The task is to find a crystal with a Debye temperature of 264 K, within 8 K, among 10 crystals that contain platinum. Each candidate is calculated separately with PET-MAD-S 1.6 in UPET. The following table gives the volume per atom of the candidates. The values come from earlier calculations.

| candidate | structure | volume per atom (Å³) |
|---|---|---|
| CsKPt4Se6 | R3m | 27.574 |
| BaPtPb | P2_13 | 32.442 |
| CuPt2W | P4/mmm | 14.462 |
| PtSbAs | P2_13 | 20.616 |
| AlPt3 | Cu3Au type | 14.800 |
| LaPt2Sn | P4/mmm | 21.427 |
| Al2Pt | antifluorite | 17.238 |
| TlPt5Pb | P4/mmm | 18.525 |
| PdPt3Si2Ge2 | Pm | 15.731 |
| PtSnO2 | R-3m | 14.428 |

Among crystals that contain platinum, a larger volume per atom has in earlier results mostly gone together with a lower Debye temperature. The search draws on this tendency. Starting with CsKPt4Se6, we obtain 151 K. Too low a result points to a crystal with a smaller volume per atom. The choice is TlPt5Pb, with 18.525 Å³. It yields 182 K. The next candidate, CuPt2W, has a smaller volume per atom of 14.462 Å³, since the last result was too low. It gives 334 K. A linear estimate gives a volume per atom of about 16.333 Å³ for the target. Of the candidates left, PdPt3Si2Ge2 lies closest, at 15.731 Å³. It gives 293 K. By a linear estimate from the last two results, the target corresponds to a volume per atom near 16.629 Å³. The closest remaining candidate is Al2Pt (17.238 Å³), which yields 265 K. The result falls within the tolerance around the target. This crystal is therefore the one looked for, found after five runs.